# Among crystals that contain silicon, a crystal with the wanted elastic constant C12

This section searches 13 crystals that contain silicon for one whose elastic constant C12 is 35.83 GPa, within 6.00 GPa. Each candidate is calculated in turn with PET-OMat-S in UPET. Values of the volume per atom for all candidates come from earlier calculations and are shown here.

| candidate | volume per atom (Å³) |
|---|---|
| ZrSiC2 (R3m) | 13.6 |
| MoSi2 (P6_222) | 13.5 |
| MgHf11Si8 (P4/m) | 18.0 |
| SiC (zinc blende) | 10.5 |
| BaNi2SiGe (I4mm) | 20.0 |
| Pd6Si2Ge (P-62m) | 14.8 |
| Ga2CdSiAs4 (I-42m) | 24.4 |
| Ta2NiRuSi2 (R-3m) | 16.6 |
| TiNbSi (P-62m) | 16.0 |
| Rb2PtSi2 (P-3m1) | 41.7 |
| MnCo2Si (Heusler) | 11.2 |
| MgSi2GeN4 (I-4) | 11.7 |
| La2NiSiO6 (P4/mmm) | 11.3 |

Since earlier results for crystals that contain silicon show that those with a larger volume per atom mostly have a lower elastic constant C12, the volume per atom of each candidate offered a guide to where its elastic constant C12 would lie.

For the first candidate, La2NiSiO6, the calculated elastic constant C12 is 98.76 GPa. With the value too high, a candidate with a larger volume per atom follows. BaNi2SiGe, whose volume per atom is 20.0 Å³, gives 16.58 GPa. According to a straight line through the last two results, a volume per atom of about 18.0 Å³ should meet the target. The closest of the remaining crystals is MgHf11Si8, with 18.0 Å³, which gives 59.13 GPa. Taken together, the results so far and the rule that guided the search place the volume per atom of the wanted crystal between 18.0 Å³ and 20.0 Å³. None of the candidates still untried falls within that interval, so the search ends here after three runs. The closest result was that of BaNi2SiGe, at 16.58 GPa.